# Finding the biaxial strain in the (010) plane that gives GaAlP2 (Cm) a desired volume per atom

We ask at which biaxial strain in the (010) plane the volume per atom of GaAlP2 (Cm) reaches 21.1 Å³, within 0.1 Å³, and answer this with PBE calculations in VASP. Runs are available at 0, +1, +2 and +3 % and at no other settings.

Our first calculation was done at 0 %. It yields 20.9 Å³.
The value so far is too low. Since stretching a crystal usually gives it more volume, the next run moved to +2 %, which gave 21.5 Å³.
From a straight line through the last pair of results, the target should be reached near +0.7 %. The nearest setting available to us is +1 %, and it yields 21.2 Å³.
That result lies within the tolerance, and no further runs were needed. The search took three runs in total.